### Reaching a set transverse strain in SiGe6Pb (Amm2) by changing the strain along [010] under uniaxial stress

The question is at which strain along [010] under uniaxial stress the transverse strain of SiGe6Pb (Amm2) reaches 0.437 %, within 0.050 %. We answer it with GFN1-xTB calculations in tblite 0.8.0. Only -1.6, -0.8, +0.8 and +1.6 % are possible settings for a run here.

The first run, at +1.6 %, gives −0.511 %. So far the result is too low. The physics helps here: a crystal that is stretched in one direction usually shrinks across it. Following that, we run +0.8 % and obtain −0.245 %.

A linear estimate through the last two runs points to about −1.25 %. We run the nearest setting, −1.6 %, and obtain 0.463 %. That lands within the tolerance around the target 0.437 %, and we stop.